Which of 13 crystals of three elements has a formation energy of -2.67 eV/atom, within 0.10 eV/atom? We calculated the formation energy with PBE+U in VASP, one candidate at a time.

Earlier calculations give the volume per atom of every candidate. These values are listed below.

| candidate | structure | volume per atom (Å³) |
|---|---|---|
| Mg2Cr3O8 | P6_3mc | 10.8 |
| EuW4Si2 | Pnnm | 18.8 |
| V2CuO4 | P-1 | 11.1 |
| Mn4Ag3O8 | Pmmn | 13.7 |
| Rb4NiO3 | P-1 | 23.5 |
| TbCrO3 | Pnma | 11.4 |
| GdScO3 | Pnma | 12.8 |
| CsCoF3 | C2 | 17.4 |
| Gd3CoNi | C2/m | 23.2 |
| Na4FeO3 | Cc | 15.5 |
| Gd2Ni7P4 | Pmn2_1 | 13.5 |
| K14Mn2O9 | P-3 | 21.4 |
| Na3Mn2O4 | Fddd | 14.5 |

Among crystals of three elements, a larger volume per atom mostly goes with a higher formation energy, according to earlier results. This trend guided the search.

GdScO3 was calculated first. It gives -3.91 eV/atom. To raise the result, we chose CsCoF3, whose volume per atom is larger (17.4 Å³). This gives -2.64 eV/atom. This crystal meets the target of -2.67 eV/atom, and the search ends.